Among 8 crystals that contain iron, one is sought whose transverse speed of sound equals 2.919 km/s to within 0.060 km/s. Calculations with r2SCAN in GPAW are made for a single candidate at a time. For each candidate, the mean atomic mass is available in advance, as follows.

\begin{tabular}{lrr}
\hline
candidate & structure & mean atomic mass (u) \\
\hline
FeNi3 & Cu3Au type & 57.98 \\
NbFeBi & half-Heusler & 119.24 \\
FeCo & CsCl type & 57.39 \\
FeCo & WC type & 57.39 \\
NbFeSb & half-Heusler & 90.17 \\
TiFeTe & half-Heusler & 77.10 \\
Ta3Fe & Fm-3m & 149.67 \\
NbFeP & half-Heusler & 59.91 \\
\hline
\end{tabular}

For crystals that contain iron, previous results indicate that the transverse speed of sound is mostly lower where the mean atomic mass is higher, and the search makes use of this.

Starting with Ta3Fe gives a transverse speed of sound of 2.100 km/s. The value falls short of the target, so the next candidate should have a lower mean atomic mass. NbFeBi, at 119.24 u, gives 2.421 km/s. Linear estimate from the last two results: mean atomic mass about 72.03 u. Closest remaining candidate: TiFeTe, at 77.10 u. Result: 3.298 km/s. Drawing a straight line through the two latest results gives a mean atomic mass of about 95.31 u. NbFeSb, with 90.17 u, is the nearest of those remaining and gives 3.201 km/s. No crystal meeting the requirement was identified. The results gathered so far, together with the selection rule, indicate a mean atomic mass in the range 90.17 u to 119.24 u. There is no untried candidate in that range. Of the crystals examined, NbFeSb came nearest, at 3.201 km/s.